Calculations with PBE+D3(BJ) in Quantum ESPRESSO 7.5 are used to locate the number of layers at which InS (P6_3/mmc) has a band gap of 1.053 eV, within 0.040 eV. Calculations are available only at 1, 2, 3 and 4 layers.

The search starts at 3 layers, where the result is 1.172 eV.

Since the result is too high and its dependence on the setting is not yet known, a second run follows at 1 layer. It yields 1.863 eV.

Reversing the direction of the last step, the next run at 4 layers gives 1.051 eV.

This lies within the tolerance, and the search ends after three runs.